From 9 films that contain nitrogen, a crystal with a minimum direct gap of 3.55 eV, within 0.10 eV, was sought. Each candidate was calculated individually with PBEsol in Quantum ESPRESSO.

Values of the mean nearest-neighbour distance from earlier calculations are given for all candidates in the table that follows.

```
candidate       crystal structure    film  mean nearest-neighbour distance (Å)
AlBN2(010)                     Cm   8.1 Å                                1.566
NaN3(100)                    C2/m   8.9 Å                                1.496
Na2LiN3O6(010)               Imm2   5.1 Å                                1.527
Sc2AlN3(10-10)              P-3m1   8.0 Å                                1.995
Sc4GaN5(110)                 C2/m   8.9 Å                                2.043
Al3InN4(010)                   Cm   4.8 Å                                1.864
YAlN2(11-20)                 P3m1   6.9 Å                                1.965
AlGaAsN(11-20)               P3m1   3.6 Å                                1.960
ZnGeN2(100)                Pna2_1  13.6 Å                                1.861
```

Earlier results for films that contain nitrogen showed that those with a larger mean nearest-neighbour distance mostly had a smaller minimum direct gap. This guided the choice of candidates. The search began with Sc2AlN3(10-10), which gave 0.83 eV. The result was too low, so a crystal with a smaller mean nearest-neighbour distance was chosen next: Na2LiN3O6(010), with a mean nearest-neighbour distance of 1.527 Å. It gave 2.50 eV. As the last result was too low, the search moved to a smaller mean nearest-neighbour distance and took NaN3(100) (1.496 Å), giving 4.31 eV. The search ended without a match. From the results obtained and the rule that guided the search, the mean nearest-neighbour distance of the wanted crystal was expected to lie between 1.496 Å and 1.527 Å, but none of the untried candidates fell in that range. The closest result was that of NaN3(100), at 4.31 eV.